# Finding a suitable formation energy among crystals that contain aluminium

The task was to find which of 12 crystals that contain aluminium had a formation energy of -0.8928 eV/atom, within 0.0300 eV/atom. The formation energy was calculated with PET-OMAD-S in UPET for one candidate at a time.

From earlier calculations, the volume per atom of every candidate was already known. These values are listed below.

| candidate | structure | volume per atom (Å³) |
|---|---|---|
| Al2InN3 | P3m1 | 12.079 |
| TiAlRu | Amm2 | 15.045 |
| Hf4AlC3 | P6_3/mmc | 14.348 |
| Ti3Nb2Al3 | P6_3/mcm | 17.005 |
| AlIn2As3 | P3m1 | 26.390 |
| NbAlWC | P6_3mc | 13.699 |
| Al5Ga2Sb2As5 | R3m | 24.393 |
| Al2Au | antifluorite | 18.042 |
| Hf3AlN2 | Immm | 14.406 |
| AlB3As2P2 | R3m | 14.619 |
| Al5In2 | C2/m | 19.279 |
| Al3InSb3As | Pm | 28.745 |

Since earlier results for crystals that contain aluminium mostly paired a larger volume per atom with a higher formation energy, this was used to decide which candidate to try.

1. The first candidate was Ti3Nb2Al3, with a calculated formation energy of -0.2036 eV/atom.
2. To bring the value down, a candidate with a smaller volume per atom was needed. The choice was NbAlWC, at 13.699 Å³, and its result was -0.3188 eV/atom.
3. The value was too high. The next candidate therefore had a smaller volume per atom: Al2InN3, with 12.079 Å³, which gave -0.8922 eV/atom.

The result was within the tolerance, so this crystal was the one looked for.